A set maximum gap near the Fermi level sought among point defects in crystals that contain gallium

Task: find which of 10 point defects in crystals that contain gallium had a maximum gap near the Fermi level of 1.385 eV, within 0.050 eV. The maximum gap near the Fermi level was calculated with LDA in CP2K 2026.2, one candidate at a time.

Known from previous calculations, the distance to the site's neighbours of the candidates was as follows.

| candidate | crystal structure | defect | mean distance to neighbours (Å) |
|---|---|---|---|
| AlGa4P5 | R3m | Si-doped, cell of 30 atoms | 2.370 |
| GaSe | R3m | Ge-doped, cell of 28 atoms | 2.514 |
| Ga2Se3 | Cc | 25% Ge | 2.508 |
| Ga3As2P | Pmm2 | S-doped, cell of 24 atoms | 2.442 |
| AlGa2In3P6 | P3m1 | 5.56% Ge | 2.531 |
| GaAl3N4 | Pm-3m | S-doped, cell of 32 atoms | 2.247 |
| Al2Ga3As2P3 | R3m | Zn-doped, cell of 30 atoms | 2.388 |
| Al3GaP4 | P-43m | Hg-doped, cell of 32 atoms | 2.488 |
| AlGaInAs3 | P3m1 | Si-doped, cell of 24 atoms | 2.381 |
| Sc2AlGaN4 | I-4 | In-doped, cell of 32 atoms | 2.130 |

The next candidate was chosen using earlier results for point defects in crystals that contain gallium, in which a larger distance to the site's neighbours mostly came with a smaller maximum gap near the Fermi level.

Started with Ge-doped GaSe, which gave 0.368 eV. Too low, so a crystal with a smaller distance to the site's neighbours was taken next: Si-doped AlGa4P5 (distance to the site's neighbours 2.370 Å). It gave 1.208 eV. Since the value was too low, the next candidate needed a smaller distance to the site's neighbours. S-doped GaAl3N4, at 2.247 Å, was run and gave 1.403 eV. That matched the target of 1.385 eV within the tolerance, and the search among crystals stopped here.